Goal: find among 11 films with (100) faces one with a density of states near the Fermi level of 0.31 states/eV per atom within 0.03 states/eV per atom. Candidates are calculated one after another using PBEsol in SIESTA.

For each candidate, the mean nearest-neighbour distance is already known from earlier calculations. The values are:

| candidate | crystal structure | film | mean nearest-neighbour distance (Å) |
|---|---|---|---|
| CaIn(100) | I4/mmm | 3.6 Å | 3.0729 |
| TiNbO4(100) | Cmmm | 6.6 Å | 1.9016 |
| WO2(100) | rutile | 12.5 Å | 1.9360 |
| Ag3Sn(100) | Pmmn | 4.8 Å | 2.9365 |
| NiCu2(100) | Immm | 3.7 Å | 2.4000 |
| AlCuAg(100) | I4mm | 7.8 Å | 2.5714 |
| TiNiSi2(100) | Pmn2_1 | 9.5 Å | 2.3878 |
| Cr2SeO3(100) | – | 9 Å, Se at the surface | 1.9274 |
| Cr3SbP2(100) | – | 8 Å, Sb at the surface | 2.3546 |
| In2BAsP2(100) | I-4m2 | 5.7 Å | 2.3098 |
| KMg3Hg2Bi3(100) | – | 7 Å, Hg at the surface | 3.0451 |

Among films with (100) faces, a larger mean nearest-neighbour distance mostly goes with a higher density of states near the Fermi level. This is known from earlier results. The search uses it to pick candidates.

The search starts with KMg3Hg2Bi3(100), which gives 0.68 states/eV per atom. The result is above the target. AlCuAg(100) has a smaller mean nearest-neighbour distance (2.5714 Å) and is tried next. It gives 0.30 states/eV per atom. This crystal fits. The search is complete after two runs.